To identify which of 11 crystals of space group P4/mmm that contain palladium has an elastic constant C13 of 130.08 GPa, within 5.00 GPa, candidates are calculated singly with PBEsol in VASP 6.6.1.

The table lists the formation energy of the candidates, as obtained in earlier calculations.

| candidate | formation energy (eV/atom) |
|---|---|
| FeNiPd2 | -0.05 |
| TaPd | -0.32 |
| Zr3Pd5 | -0.75 |
| Y3Zn2Pd | -0.54 |
| Mg2ZnPd | -0.42 |
| NiPd2Sn | -0.41 |
| FePdPt2 | -0.15 |
| PdRuSi2 | -0.48 |
| CdPd | -0.41 |
| Hf3Pd5 | -0.81 |
| FePd3 | -0.07 |

In earlier results for crystals of space group P4/mmm that contain palladium, the elastic constant C13 is mostly higher when the formation energy is higher. This relation is used to select the next candidate.

The first candidate is FeNiPd2, with a calculated elastic constant C13 of 167.42 GPa. Since the value exceeds the target, a crystal with a lower formation energy is chosen next. This is FePdPt2, at -0.15 eV/atom, which gives 190.59 GPa. Against the rule of thumb, FePdPt2 moved the result away from the target. The formation energy is therefore not the only factor, and the search goes on. Since the value exceeds the target, a crystal with a lower formation energy is chosen next. This is PdRuSi2, at -0.48 eV/atom, which gives 193.20 GPa. For PdRuSi2, the result departed from the target, in contrast to the expected trend. This shows that the formation energy alone does not decide the result. The search continues. With the result too high, the search turns to a lower formation energy. Hf3Pd5, with -0.81 eV/atom, gives 128.21 GPa. This crystal therefore meets the criterion, and the search stops after four runs.